Which of 10 crystals that contain chromium has a density of 4.336 g/cm³, within 0.200 g/cm³? The density was calculated for one candidate at a time with MACE-MPA-0 in MACE 0.3.16. Each candidate is listed below together with its known mean atomic mass.

\begin{tabular}{lr}
\hline
candidate & mean atomic mass (u) \\
\hline
HfTiCrN3 (P3m1) & 53 \\
TiCrAlC (P6\_3mc) & 35 \\
TiCrN2 (P6\_3/mmc) & 32 \\
ZrHf2Cr2N5 (R3m) & 62 \\
Ti3Cr3C2N4 (P3m1) & 32 \\
CrCd2MoO8 (I-4m2) & 42 \\
TaCrAlC (P6\_3mc) & 68 \\
MgCr2O4 (spinel) & 27 \\
CrN (rock salt) & 33 \\
Cr2SO9 (Cmmm) & 23 \\
\hline
\end{tabular}

For crystals that contain chromium, earlier results indicate that the density is mostly higher where the mean atomic mass is higher. The choice of candidates follows this tendency.

The value obtained for TaCrAlC, the starting candidate, is 8.707 g/cm³.

The value lies above the target. TiCrAlC, whose mean atomic mass is lower at 35 u, is therefore calculated next and gives 4.647 g/cm³.

The next candidate is CrN, selected for its lower mean atomic mass of 33 u, since the previous value was too high. Its result is 6.334 g/cm³.

Against the rule of thumb, CrN takes the result further from the target. This indicates that the mean atomic mass does not account for everything, and the search is continued. To lower the result, a candidate with a lower mean atomic mass is needed. MgCr2O4, at 27 u, gives 4.203 g/cm³.

With 4.203 g/cm³, MgCr2O4 reaches the target of 4.336 g/cm³ after four runs.